### The biaxial strain in the (001) plane that brings ZrCuHg2 (F-43m) to a chosen density

This search looks for the biaxial strain in the (001) plane that gives ZrCuHg2 (F-43m) a density of 12.20 g/cm³, within 0.01 g/cm³. Each run is a calculation with PET-MAD-S 1.6 in UPET. The calculations could be run only at 0, +1, +2 and +3 %.

We start at 0 %. The result is 12.35 g/cm³.
A known effect guides the next step: stretching a crystal usually lowers its density. The value so far is too high. So the search moves to +2 %. That run gives 12.26 g/cm³.
Following a straight line through the last two points leads to about +3.3 %. The nearest setting on offer is +3 %, and it yields 12.20 g/cm³.
That is within the tolerance, so the search ends here.

For reference, the following table collects each run from the text in its original order.

| strain (%) | density (g/cm³) |
|---|---|
| 0 | 12.35 |
| 2 | 12.26 |
| 3 | 12.20 |